Target: a band gap of 4.177 eV for SiO2 (Pa-3), within 0.010 eV. Variable: pressure. Method: PBEsol in CP2K. Only the following settings are available: 0, 1.5, 3 and 6 GPa.

At 0 GPa, the first run gives 4.040 eV. A value that is too low at an end setting leaves one direction open. The search takes that direction. 1.5 GPa gives 4.111 eV. From the last two runs, a straight line puts the target at about 2.9 GPa. At 3 GPa the value is 4.180 eV. This lies within the tolerance. The search ends.